### Selecting among crystals of space group I4/mmm by elastic constant C13

Using PBEsol in VASP 6.6.1, we calculate the elastic constant C13 of 9 crystals of space group I4/mmm one by one until a value of 35.1 GPa, within 5.0 GPa, is found.

For each candidate, the volume per atom from earlier calculations is given below.

```
candidate    volume per atom (Å³)
Mg2Sb                       23.17
Hf2Hg                       20.94
TiAl4Cu                     18.24
Cs2SnBr4Cl2                 33.82
Cs2RbI3                     53.63
ZrAu2                       18.24
Zr4TaC5                     12.34
GaAu2                       16.64
BaIr2P2                     19.43
```

For crystals of space group I4/mmm, earlier results indicate that the elastic constant C13 is mostly lower where the volume per atom is larger. This trend guides the search.

1. The calculation begins with GaAu2 and yields 130.0 GPa.
2. Being above the target, the result calls for a larger volume per atom. The next candidate, Cs2SnBr4Cl2 at 33.82 Å³, gives 7.6 GPa.
3. Being below the target, the result calls for a smaller volume per atom. The next candidate, Mg2Sb at 23.17 Å³, gives 36.7 GPa.

This crystal meets the target, and no further candidates are examined.